This section seeks the pressure at which Al2CuAuSe4 (I-4) attains a band gap of 1.90 eV, to within 0.01 eV, using HSEsol as implemented in VASP 6.6.1. Structural relaxation had been performed earlier with HSE06, and the resulting crystal structures were used as they were. Calculations are available only at 0, 1, 2 and 4 GPa, so the answer can be given only in terms of these settings.

The first run, at 0 GPa, gives 1.67 eV.

The opening run used a setting at the limit of the range, and its value turned out to be too low. This left only one side of the range open, so the search moved on to 1 GPa, where the value was 1.73 eV.

Drawing a straight line through the two most recent runs places the target at roughly 3.8 GPa, so the next run is made at the nearest available setting, 4 GPa, and gives 1.90 eV.

With this value inside the tolerance, the search is complete, having taken three runs in total.